**On the pressure required for a given mean nearest-neighbour distance of ZrCo2Si2 (I4/mmm)**

The question considered here is which pressure gives ZrCo2Si2 (I4/mmm) a mean nearest-neighbour distance of 2.35 Å, to within 0.01 Å. It is answered with PBEsol calculations carried out in Quantum ESPRESSO 7.5. The set of settings at which calculations were possible is limited to 0, 5, 10, 15 and 20 GPa.

A first run is made at 15 GPa, giving 2.30 Å. At this stage the result is too low. It is known that pressure usually brings the atoms closer together, and the search therefore moves to 10 GPa. This setting gives 2.32 Å. The value approached the target without reaching it, so the setting is taken further, to 0 GPa, where the result is 2.35 Å. The target is thus reached within the tolerance, and the search ends here.